The problem is to find the strain along [001] under uniaxial stress at which the minimum direct gap of MgZn4O5 (C2/m) reaches 1.79 eV, within 0.01 eV. Calculations with PBEsol in SIESTA are used to answer it. Runs may be carried out at 0, +0.75, +1.5 and +2.25 %, and at no other settings.

At +1.5 %, the initial run gives 1.76 eV. The value falls short of the target, but one run does not tell us which way to proceed. We therefore try +0.75 %, which gives 1.79 eV. This value is close enough to 1.79 eV, and the search is complete after two runs.